At which biaxial strain in the (0001) plane does the mean nearest-neighbour distance of AlGaSbAs (R3m) reach 2.552 Å? A deviation of 0.001 Å is allowed. The runs use PET-OMat-S in UPET 0.3.1. The settings at which a calculation may be performed are restricted to -0.8, 0, +0.8 and +1.6 %.

The first result is 2.546 Å. It comes from the run at 0 %. So far the result was too low. It is known that stretching a crystal usually moves its atoms apart. That pointed to +0.8 % as the next setting. The run gave 2.552 Å. The target is 2.552 Å, and this is within the tolerance. We stop here.